We searched 9 crystals of space group P4/mmm for a mean nearest-neighbour distance of 2.150 Å within 0.030 Å, calculating one candidate at a time with PBE in VASP.

Known values of the mean atomic mass for the candidates:

```
candidate,mean atomic mass (u)
Na2TaNbO6,41.58
Li2MgHg,59.69
Mg2InTlH6,37.39
Y2MnFeO6,38.46
Mg2CdPCl3,42.62
Zn4Ni5Sn,67.37
Pb2SbI,165.76
TiZnGa2,63.17
HfMoSe4,98.39
```

Among crystals of space group P4/mmm, a higher mean atomic mass has mostly gone with a larger mean nearest-neighbour distance in earlier results. The choice follows this. The search begins with Zn4Ni5Sn, at 2.543 Å. Since the value is too high, we pick Mg2InTlH6 with its lower mean atomic mass (37.39 u) and obtain 2.169 Å. The result is within tolerance, so this is the crystal sought, and the search ends after two runs.